Calculations with PBE+D3(BJ) in GPAW, made for one candidate at a time, are used to identify which of 9 crystals that contain tin has a density of 6.035 g/cm³, within 0.060 g/cm³.

Each candidate's mean atomic mass, known beforehand, is given in the following table.

```
candidate   structure  mean atomic mass (u)
ZnSnS3            R-3                 56.05
MgSnO2           Pmm2                 43.75
HfSnSe2S2        C2/m                 86.54
GeSnSe4          C2/m                 84.54
Sn4Se3S5         P3m1                 72.67
NbWSn2S8         Pmm2                 64.22
VSn2Se6         P-3m1                 84.69
TiSn2Se3S3       P3m1                 68.71
PtSnSe4         P-3m1                104.95
```

Among crystals that contain tin, a higher mean atomic mass has mostly gone with a higher density in earlier results. The choice of candidate follows this.

The search starts with ZnSnS3, whose density is found to be 4.450 g/cm³. Since the result falls short of the target, the next candidate is GeSnSe4, with a higher mean atomic mass of 84.54 u. Its result is 5.888 g/cm³. A linear estimate puts the target at a mean atomic mass of about 87.45 u. Of the remaining crystals, HfSnSe2S2 is nearest, at 86.54 u, and it yields 6.028 g/cm³. This crystal is therefore the one sought, and the search ends.